## Matching a required elastic constant C33 within a set of crystals of four elements

The objective was an elastic constant C33 of 257 GPa, within 10 GPa, from one of 14 crystals of four elements. Candidates were calculated one after another in UPET with PET-OMat-S. The mean nearest-neighbour distance of each candidate was already known from earlier calculations and is listed below.

```json
[
  {"candidate": "MnFeNi9Pt", "structure": "P3m1", "mean nearest-neighbour distance (Å)": 2.4979},
  {"candidate": "AlGa4Sb3N2", "structure": "R3m", "mean nearest-neighbour distance (Å)": 2.2725},
  {"candidate": "HfTaNb2N4", "structure": "P-6m2", "mean nearest-neighbour distance (Å)": 2.2209},
  {"candidate": "CuRhSbAs", "structure": "P3m1", "mean nearest-neighbour distance (Å)": 2.5898},
  {"candidate": "HfNbRuN3", "structure": "P3m1", "mean nearest-neighbour distance (Å)": 2.1731},
  {"candidate": "Be2CdHgTe4", "structure": "P3m1", "mean nearest-neighbour distance (Å)": 2.5616},
  {"candidate": "ZrHf2Ge2O10", "structure": "R3m", "mean nearest-neighbour distance (Å)": 2.0884},
  {"candidate": "Mn6ZnAgC2", "structure": "P4/mmm", "mean nearest-neighbour distance (Å)": 2.0960},
  {"candidate": "MgCd4SeS4", "structure": "R3m", "mean nearest-neighbour distance (Å)": 2.5520},
  {"candidate": "TaMn6Al3As3", "structure": "P-6m2", "mean nearest-neighbour distance (Å)": 2.5409},
  {"candidate": "LaCeCo2Si2", "structure": "P4mm", "mean nearest-neighbour distance (Å)": 2.5530},
  {"candidate": "ZrHfCu2Si4", "structure": "P4mm", "mean nearest-neighbour distance (Å)": 2.5515},
  {"candidate": "Co2Ni2PdPt", "structure": "P3m1", "mean nearest-neighbour distance (Å)": 2.5109},
  {"candidate": "Mn3Al2Co6Sb", "structure": "P-3m1", "mean nearest-neighbour distance (Å)": 2.4547}
]
```

Earlier results for crystals of four elements showed that those with a larger mean nearest-neighbour distance mostly had a lower elastic constant C33. This trend was used to choose the next candidate.

The first candidate was MgCd4SeS4, with an elastic constant C33 of 85 GPa. Too low. The next candidate, AlGa4Sb3N2, had a smaller mean nearest-neighbour distance (2.2725 Å) and gave 122 GPa. The value was below the target. ZrHf2Ge2O10 followed, with a smaller mean nearest-neighbour distance of 2.0884 Å, and yielded 258 GPa. This crystal matched the requirement, and the search ended after three runs.